### Finding the pressure that gives Au2S (Pn-3m) the wanted maximum zone-centre phonon frequency without LO shift

At which pressure does the maximum zone-centre phonon frequency without LO shift of Au2S (Pn-3m) reach 449.3 cm⁻¹, within 2.0 cm⁻¹? We answer this with calculations using PBEsol in VASP. Only the settings 0, 1.5, 3 and 6 GPa can be used for the runs, so we have to pick from this list.

The calculation at 0 GPa comes first and gives 409.4 cm⁻¹. Here is what we know so far: the first run used the end of the range, and its value is too low. The remaining settings all lie on one side of it. Trying 1.5 GPa next, we get 420.6 cm⁻¹. The linear estimate from the last two runs is about 5.3 GPa. The closest setting we can use is 6 GPa, which gives 450.2 cm⁻¹. This result is within the tolerance, and we are done after three runs.